# Tuning the uniaxial stress of AlGaSbAs (R3m) by strain along [0001] under uniaxial stress

At which strain along [0001] under uniaxial stress does the uniaxial stress of AlGaSbAs (R3m) reach -2.077 GPa, within 0.200 GPa? Calculations with PBEsol in VASP answer this. The runs are limited to -2, -1, +1 and +2 %.

We start at +1 %. The result is 1.077 GPa.

The value so far is too high. We know that more stretching needs more tensile stress. This points to -1 % as the next setting. It gives -1.089 GPa.

The last two runs, joined by a straight line, hit the target near -1.9 %. The closest available setting is -2 %, which gives -2.193 GPa.

This is close enough to the target of -2.077 GPa. The search is complete.